### Selecting from crystals that contain samarium by maximum atomic spin moment

Which of 10 crystals that contain samarium has a maximum atomic spin moment of 5.75 μB, within 0.02 μB? The search answers this by calculating one candidate at a time with PBEsol in FLEUR MaX-R8.1. For each candidate, the density of states near the Fermi level is already known from previous calculations. The table collects these values.

| candidate | DOS within 0.2 eV of the Fermi level (states/eV per atom) |
|---|---|
| LaSm (P4/mmm) | 4.56 |
| LiSmO2 (P6_3/mmc) | 1.40 |
| SmPTe (P4/nmm) | 3.48 |
| KSmO2 (P6_3/mmc) | 1.48 |
| SmCd (CsCl type) | 4.39 |
| SmAgO2 (P6_3/mmc) | 1.26 |
| SmSbTe (P4/nmm) | 3.15 |
| SmBiTe (P4/nmm) | 3.31 |
| SmIn5Rh (P4/mmm) | 1.73 |
| SmCo2Ge2 (I4/mmm) | 2.07 |

Among crystals that contain samarium, a higher density of states near the Fermi level mostly goes with a larger maximum atomic spin moment. The search uses this to pick candidates.

The first candidate is SmAgO2. Its maximum atomic spin moment comes out as 5.10 μB. The result is too low. So the search turns to a higher density of states near the Fermi level. The choice is LaSm, at 4.56 states/eV per atom. Its result is 5.74 μB. The result matches the target of 5.75 μB within the tolerance. The search ends with this crystal.